The aim was to find the biaxial strain in the (001) plane at which the minimum direct gap of Hf2SiGeO8 (I-4) reached 4.67 eV, within 0.02 eV. This was answered with PBE calculations in SIESTA. The crystal structures had been relaxed with PBEsol beforehand. The set of settings was fixed in advance at -0.8, 0, +0.8 and +1.6 %, so runs could be made at these values only.

The run at +1.6 % came first and gave 4.38 eV. After the first run at an extreme setting gave a value that was too low, the search was limited to settings on one side. The result for +0.8 % was 4.53 eV. The last two runs, joined by a straight line, met the target near +0.05 %. The next run used 0 %, as near as was available, and gave 4.67 eV. The result fell within the tolerance, and no further runs were needed.